At what biaxial strain in the (001) plane does the volume per atom of Ni8Si7Ge (Cm) come to 11.902 Å³, within 0.020 Å³? The runs below, done with PET-OMAD-S in UPET 0.3.1, answer this. Keep in mind that we can run it at -1.6, -0.8, 0, +0.8 and +1.6 %, and at no other setting.

The first run was at 0 %, with a result of 11.987 Å³.

Up to now the value is too high. It is known that stretching a crystal usually gives it more volume. Following that, the search moves on to −1.6 %, where the result is 11.820 Å³.

Drawing a straight line through the last two results puts the target at roughly −0.81 %. The closest setting I could use was −0.8 %, and it gave 11.901 Å³.

This result is close enough to 11.902 Å³, so no further runs are needed. The search took three runs in total.